The question here is which of 13 crystals that contain zinc has a transverse speed of sound of 4.4 km/s, within 0.1 km/s. The transverse speed of sound is calculated one candidate at a time with PBEsol in VASP. For each candidate, the mean nearest-neighbour distance is already known from previous calculations. The values are:

\begin{tabular}{lr}
\hline
candidate & mean nearest-neighbour distance (Å) \\
\hline
ZnSn3Te4 (Pm-3m) & 3.0743 \\
MgZn3Se4 (P3m1) & 2.4543 \\
MgSc4ZnO8 (F-43m) & 2.0442 \\
ZnPt (P4/mmm) & 2.6528 \\
ZnCd3Te2Se2 (Cmm2) & 2.5865 \\
Zn2CdTe2Se (I-4m2) & 2.5872 \\
Zn2Cd2TeS3 (R3m) & 2.4268 \\
ZnCd3Te3S (Amm2) & 2.6253 \\
ZnSiN2 (R3m) & 1.7790 \\
Zn2GeSn2O8 (C2/m) & 1.9461 \\
Zn3CdTe4 (P-43m) & 2.6598 \\
NaZn3 (Cu3Au type) & 2.8839 \\
Zn3CdSeS3 (P3m1) & 2.3510 \\
\hline
\end{tabular}

Among crystals that contain zinc, a larger mean nearest-neighbour distance has mostly gone together with a lower transverse speed of sound in earlier results. The search uses this as a guide.

For Zn2Cd2TeS3, the first crystal calculated, the result is 1.9 km/s. That is below the target, so we choose ZnSiN2, whose mean nearest-neighbour distance of 1.7790 Å is smaller. It gives 4.4 km/s. It matches the target of 4.4 km/s within the tolerance, and the search stops after two runs.